### Finding among crystals of four elements a crystal with a given elastic constant C33

Which of 13 crystals of four elements has an elastic constant C33 of 327.6 GPa, within 9.0 GPa? The elastic constant C33 is calculated for one candidate at a time with PET-OMat-S in UPET. The table below lists the mean nearest-neighbour distance of each candidate, taken from earlier calculations.

| candidate | structure | mean nearest-neighbour distance (Å) |
|---|---|---|
| Li2MnCoP2 | P-4m2 | 2.36 |
| La2AlGaO6 | P4/mmm | 2.07 |
| AlGaIn2P4 | P3m1 | 2.45 |
| MgBe3Se2S2 | R3m | 2.19 |
| KYCr2O6 | P4/mmm | 2.06 |
| NbAlSiC | P-3m1 | 2.30 |
| CuRhSbAs | P3m1 | 2.59 |
| SrNiAgAs2 | I-4m2 | 2.71 |
| La3Al2FeO9 | P4/mmm | 2.06 |
| MgZn2Hg2Te5 | I-4m2 | 2.76 |
| NbGaRhRu | P4mm | 2.65 |
| Al4CoPtRu2 | P4/mmm | 2.56 |
| TiCuIrW | P4mm | 2.62 |

Among crystals of four elements, a larger mean nearest-neighbour distance has mostly gone with a lower elastic constant C33 in earlier results. This trend guides the choice of candidates.

The search begins with CuRhSbAs, which gives 171.7 GPa. Because the value is too low, the search turns to MgBe3Se2S2, which has a smaller mean nearest-neighbour distance (2.19 Å). The calculation gives 165.6 GPa. With MgBe3Se2S2, the result moved away from the target instead of toward it. The mean nearest-neighbour distance is a useful guide but not a complete one, and the search continues. Since the value is too low, a candidate with a smaller mean nearest-neighbour distance is chosen next. This is KYCr2O6, whose mean nearest-neighbour distance is 2.06 Å, and its result is 320.3 GPa. With this result inside the tolerance, the crystal is identified, and the workflow stops after three runs.